In this exercise, the density of 13 crystals of space group P3m1 is calculated one at a time with MACE-MPA-0+D3(BJ) in MACE 0.3.16 until one comes within 0.1 g/cm³ of 2.8 g/cm³. The following table gives the mean atomic mass, which is known in advance for all candidates:

| candidate | mean atomic mass (u) |
|---|---|
| Al6In2Te2Se3S3 | 61 |
| Mg3BeO4 | 18 |
| GaTlS2 | 85 |
| In8Se7S | 94 |
| Ga2In2TeSe3 | 92 |
| ZrSnS4 | 56 |
| Zn2CdSeS2 | 64 |
| Zn3Cd2HgSe6 | 91 |
| ScAlO3 | 24 |
| MgZnPI | 62 |
| GaInSbP | 84 |
| Al8Te3Se3S2 | 56 |
| MgZn2Hg3S6 | 79 |

Among crystals of space group P3m1, earlier results show that a higher mean atomic mass mostly goes with a higher density. We use this to choose the next candidate.

1. The first candidate is GaTlS2, with a density of 5.7 g/cm³.
2. Too high. A lower mean atomic mass is needed, so Mg3BeO4 (18 u) is next, giving 2.8 g/cm³.

The result for Mg3BeO4 is 2.8 g/cm³, which meets the target. That makes two runs in all.